The aim is to find the pressure for which Zr (hcp) has a density of 6.596 g/cm³, to within 0.020 g/cm³. Calculations with EAM, carried out in LAMMPS 22 Jul 2025, serve this purpose. For this purpose, computations are limited to the values 0, 2, 4 and 8 GPa.

The starting point is 0 GPa, which gives 6.473 g/cm³. The result so far is too low. The relation that pressure raises the density determines the side on which the search continues, and the calculation at 4 GPa yields 6.720 g/cm³. The last two runs, joined by a straight line, indicate the target at roughly 2.0 GPa. The closest setting that can be used is 2 GPa, where the result is 6.601 g/cm³. The value falls within the accepted tolerance, which brings the search to an end after three runs.